Finding the share of Se replaced by S that gives CsYHgSe3 (Cmcm) a chosen lattice parameter a

The aim is to find the share of Se replaced by S at which CsYHgSe3 (Cmcm) has a lattice parameter a of 4.104 Å, to within 0.006 Å. Each trial setting is calculated with PBEsol using VASP. Runs are available at 0, 16.7, 50, 83.3 and 100 % and at no other settings.

The first run, at 50 %, gives 4.134 Å. The value lies above the target. One point does not show the direction of change, so we try 0 % next and get 4.213 Å. The linear estimate from the last two runs is about 69 %. The nearest setting we can use is 83.3 %, and it gives 4.101 Å. That is within the tolerance, and the search stops here, after three runs in total.